For V4Zn5 (I4/mmm), we look for the share of Zn replaced by In that brings the lattice parameter a to 8.73 Å, within 0.01 Å. Each setting is calculated with PBEsol, using VASP. Only the following settings can be run: 0, 6.67, 10 and 20 %.

The first run, at 20 %, gives 8.84 Å. First run: extreme setting, value too high. Only the settings on one side remain, so 10 % comes next. Result: 8.81 Å. The value came closer but is still short of the target, so we continue to 6.67 % and get 8.79 Å. The direction was right but the step too small. A run at 0 % gives 8.73 Å. With 8.73 Å at 0 %, the target is met. In total four runs were made.

The following table sets out each of these runs in the order in which it was made.

```
share replaced (%),a (Å)
20,8.84
10,8.81
6.67,8.79
0,8.73
```